Searching over the biaxial strain in the (001) plane to reach a target in-plane stress for ZnO (rock salt)

The task was to find the biaxial strain in the (001) plane that brought the in-plane stress of ZnO (rock salt) to 3.5 GPa, within 0.4 GPa. Each run was a PBEsol calculation done in VASP 6.6.1. We restricted ourselves to -1.6, -0.8, +0.8 and +1.6 %, because no calculations could be carried out at any other setting.

As a starting point we chose -0.8 %. The result was -2.0 GPa. At this point the value was too low. We knew that more stretching needs more tensile stress, so we chose +0.8 % as the next setting, on the side that this pointed to. It gave 1.7 GPa.

Using a linear estimate from the last two runs, we expected the target at about +1.58 %. The run at +1.6 %, the nearest available setting, gave 3.2 GPa. That was close enough, and the search ended here.

Here are all of the runs from this walkthrough, listed in the order they were made.

```
strain (%)  in-plane stress (GPa)
-0.8                         -2.0
0.8                           1.7
1.6                           3.2
```